### Choosing from crystals that contain tantalum on the basis of electron–phonon coupling constant

This entry seeks a crystal with an electron–phonon coupling constant of 0.276, within 0.040, among 11 crystals that contain tantalum. Each candidate is calculated in turn with PBEsol, using the unnamed code.

For each candidate, the Drude plasma energy has already been calculated. The values are as follows.

| candidate | Drude plasma energy (eV) |
|---|---|
| TaVMoP3 (P3m1) | 3.39 |
| Ta2Si3Ge (P4mm) | 5.52 |
| TaAlCo2 (P4/mmm) | 5.23 |
| TaV (CsCl type) | 8.39 |
| Ta2W (I4/mmm) | 7.30 |
| Ta2IrW (Heusler) | 5.46 |
| Hf2TaC3 (P-3m1) | 5.20 |
| TaNb3 (P4/mmm) | 8.70 |
| Ta3Nb (P4/mmm) | 8.79 |
| TaWSi (Ima2) | 4.26 |
| TaAl2Rh (P4/mmm) | 5.26 |

The choice is guided by earlier results for crystals that contain tantalum, in which a higher Drude plasma energy is mostly accompanied by a larger electron–phonon coupling constant.

The first candidate is Ta3Nb, with an electron–phonon coupling constant of 1.012. With the result above the target, TaWSi follows, having a Drude plasma energy of 4.26 eV, which is lower. Its result is 0.761. The result exceeds the target. The next candidate is therefore TaVMoP3, whose Drude plasma energy is lower at 3.39 eV, and it yields 0.255. The result falls within the tolerance of the target, so this is the crystal being sought.